The task is to find which of 9 crystals that contain caesium comes to a minimum direct gap of 4.34 eV, allowing 0.10 eV. The candidates are calculated with PBE in SIESTA, one at a time. For each candidate, the formation energy has been calculated before, and the values are given in the table below.

```
candidate	structure	formation energy (eV/atom)
Cs2AgSbBr6	Fm-3m	-1.331
CsSnI3	P4/mbm	-1.220
Cs2ScInF6	Fm-3m	-3.250
CsAlSO	Pmm2	-1.605
CsScMo2O8	P-3m1	-2.580
Cs2Sr2Br3Cl3	P-4m2	-2.409
Cs5AgSe3	P-62m	-1.071
CsLiTa2O6	Amm2	-2.600
Cs2Ba2Br3Cl3	P-4m2	-2.397
```

For crystals that contain caesium, previous calculations suggest that a higher formation energy usually goes together with a smaller value of the minimum direct gap. The search made use of this trend.

The search starts with CsScMo2O8, which gives 3.54 eV. The result lies below the target, so Cs2ScInF6 is tried next, as its formation energy is lower (-3.250 eV/atom). It gives 4.38 eV. Since this lies within the tolerance, this crystal is the one being searched for.